## Searching films that contain selenium for a target minimum direct gap

Which of these 9 films that contain selenium has a minimum direct gap of 0.26 eV, give or take 0.05 eV? We go through them one by one, computing the minimum direct gap with PBE in the unnamed code.

To start with, this is the mean nearest-neighbour distance of each candidate from earlier calculations:

```
candidate             crystal structure                    film  mean nearest-neighbour distance (Å)
ZnHg2SeS2(11-20)                   P3m1                   4.2 Å                               2.4163
Cd6TeSe2S3(10-10)                  P31m                  19.5 Å                               2.5875
SnPb3Te3Se(110)                  P4/mmm                   9.7 Å                               3.1089
LiInSe2(010)                     Pna2_1                   4.3 Å                               2.5032
Zn3Cd3TeSe3S2(10-10)               P31m                   6.3 Å                               2.4243
Pb4TeSeS2(11-20)                    R3m                   8.8 Å                               2.8330
Zn2Hg2TeSe2S(11-20)                 R3m                   6.4 Å                               2.4773
Na2Nb2SeO5(10-11)                     –  9 Å, Se at the surface                               2.0432
ZnSe(110)                   zinc blende                   6.1 Å                               2.4303
```

For films that contain selenium, earlier results show that the mean nearest-neighbour distance and the minimum direct gap mostly move in opposite directions, with a larger mean nearest-neighbour distance going along with a smaller minimum direct gap, and that guides the search.

The first calculation is for ZnSe(110), and the result is 1.91 eV.

The result is too high, so a crystal with a larger mean nearest-neighbour distance comes next: SnPb3Te3Se(110), with a mean nearest-neighbour distance of 3.1089 Å. It gives 0.27 eV.

That settles it: this crystal is the one we were looking for.